The pressure at which ZnTe (zinc blende) has a volume per atom of 27.45 Å³ (tolerance 0.05 Å³) is determined from a series of PBEsol calculations with VASP. Calculations are available only at 0, 0.5, 1, 1.5 and 2 GPa.

The search begins at 0 GPa with a result of 27.94 Å³.
The result is too high. The next setting, 0.5 GPa, was taken on the side indicated by the fact that pressure lowers the volume per atom. It gave 27.68 Å³.
A straight line through the last two results puts the target near 0.94 GPa. At 1 GPa, the nearest setting available, the value is 27.42 Å³.
The deviation from the target 27.45 Å³ is within the tolerance, so the search stops here.